The pressure at which Si7Ge2C5 (R3m) reaches a target lattice parameter c

We ask at which pressure the lattice parameter c of Si7Ge2C5 (R3m) reaches 67.5441 Å, within 0.0600 Å. We answer this with LDA calculations in CP2K. Calculations are available only at 0, 1, 2 and 4 GPa.

We start at 1 GPa. This gives 68.2673 Å. The current result is too high. It is known that pressure usually shortens the lattice parameters. This points to 4 GPa, which yields 67.5402 Å. This is within the tolerance, so no further run is needed. Interpolating the runs, we estimate that 3.98 GPa would give exactly 67.5441 Å.